Problem: at which strain along [010] under uniaxial stress does the volume per atom of Ti3MoSi4 (Pm) reach 14.62 Å³, to within 0.01 Å³? We answer this with PET-MAD-S 1.6 calculations in UPET 0.3.1. Keep in mind that calculations are available only at 0, +1, +2 and +3 %, so the answer has to be one of these settings.

At +1 %, the first calculation yields 14.51 Å³. So far the result is too low. Recall that stretching a crystal usually gives it more volume. Following that, we try +3 % next and obtain 14.62 Å³. This meets the target of 14.62 Å³ within the tolerance, so no further runs are needed.